**Target Young's modulus within crystals of space group Imma that contain oxygen: candidate search**

The Young's modulus is calculated with PBEsol in VASP for one candidate at a time, until one of 13 crystals of space group Imma that contain oxygen gives 191 GPa within 7 GPa.

The formation energy of each candidate is known from earlier calculations and is listed below.

```json
[
  {"candidate": "CdAl2O4", "formation energy (eV/atom)": -2.3542},
  {"candidate": "MgAl2O4", "formation energy (eV/atom)": -3.0475},
  {"candidate": "SrPbO3", "formation energy (eV/atom)": -1.8184},
  {"candidate": "Y2HfTiO7", "formation energy (eV/atom)": -3.5733},
  {"candidate": "BaPbO3", "formation energy (eV/atom)": -1.7952},
  {"candidate": "Sr3SiO", "formation energy (eV/atom)": -1.3870},
  {"candidate": "AlInO3", "formation energy (eV/atom)": -2.3344},
  {"candidate": "YAlO3", "formation energy (eV/atom)": -3.4479},
  {"candidate": "MgAlGaO4", "formation energy (eV/atom)": -2.6648},
  {"candidate": "ScAlO3", "formation energy (eV/atom)": -3.3205},
  {"candidate": "SnSO", "formation energy (eV/atom)": -0.9788},
  {"candidate": "MgGaInO4", "formation energy (eV/atom)": -2.0809},
  {"candidate": "MgZnGeO4", "formation energy (eV/atom)": -1.9972}
]
```

For crystals of space group Imma that contain oxygen, earlier calculations indicate that the Young's modulus is mostly lower where the formation energy is higher. Candidates are selected with this in mind.

The search starts with AlInO3, for which 268 GPa is obtained. Too high. A higher formation energy is chosen next, that of Sr3SiO (-1.3870 eV/atom), which yields 60 GPa. The linear estimate based on the last two results is a formation energy of -1.9837 eV/atom. MgZnGeO4, with -1.9972 eV/atom, is the closest candidate left, and 218 GPa is obtained. A linear estimate from the last two results places the target near a formation energy of -1.8929 eV/atom. The closest remaining candidate, SrPbO3 at -1.8184 eV/atom, yields 120 GPa. No crystal meeting the target of 191 GPa was found. The results and the search rule place the required formation energy in the interval from -1.9972 eV/atom to -1.8184 eV/atom, and this interval is not reached by any candidate not yet computed. The result closest to it was that of MgZnGeO4, with 218 GPa.